For VSnAs2Cl2 (P2/m), we searched for the pressure yielding a lattice parameter c of 7.7939 Å within 0.0040 Å, with each run calculated at the rVV10 level in the unnamed code. Runs can be carried out only at 0, 0.5, 1, 1.5 and 2 GPa, with no intermediate settings.

We began at 1 GPa, which yields 7.7713 Å. So far the value is too low. It is known that pressure usually shortens the lattice parameters, and the search therefore continues with 0 GPa, for which we obtain 7.8156 Å. A straight line through the last two runs reaches the target at about 0.49 GPa. The nearest available setting is 0.5 GPa, which gives 7.7925 Å. This value is within the tolerance, so the search ends after three runs.